### Setting the band gap of SiCO4 (C222_1) by pressure

Target: a band gap of 7.562 eV ± 0.020 eV for SiCO4 (C222_1). Setting varied: pressure. Method: r2SCAN+D4 in VASP. Before the property calculations, each structure was relaxed with PBE. Runs are available only at 0, 5, 10 and 15 GPa.

Run 1 at 0 GPa: 6.963 eV.

A run at one limit of the range gave a value that is too low. The search can only move inward from there. Next comes 10 GPa, with a result of 7.500 eV.

The step helped but did not suffice. At 15 GPa, further along, the result is 7.558 eV.

The search is complete after three runs, since this value is within the tolerance.